## Finding the pressure at which Pd3Pt5Si8 (Pm) reaches a given lattice parameter a

Using PBEsol in VASP, we search for the pressure at which the lattice parameter a of Pd3Pt5Si8 (Pm) lies within 0.002 Å of 5.531 Å. Only the settings 0, 1.5, 3 and 4.5 GPa are open to calculation, so the search proceeds over this list alone.

At 0 GPa, the starting point, the result is 5.560 Å. At this stage the value is too high. It is known that pressure usually shortens the lattice parameters, and so the setting 1.5 GPa should bring the value closer to the target. The run gives 5.545 Å. If the last two results are joined by a straight line, the target falls at about 2.9 GPa. We calculate at 3 GPa, the available setting nearest to it, and get 5.531 Å. The result is within the tolerance of the target, so we stop here, having made three runs.